The question here is simple: which pressure gives Ga2AsP (P3m1) a lattice parameter c of 6.40 Å, to within 0.01 Å? We answer it step by step with PBEsol calculations in VASP. Only the following settings are available for the runs: 0, 1.5, 3 and 4.5 GPa.

Our first calculation is at 4.5 GPa. The result is 6.34 Å. At the moment the value is too low. It helps to recall that pressure usually shortens the lattice parameters. Following this, we choose 1.5 GPa, and the result is 6.41 Å. The result is close enough to the target value of 6.40 Å, so no further runs are needed. For the record, interpolation between the runs puts exactly 6.40 Å at about 1.93 GPa.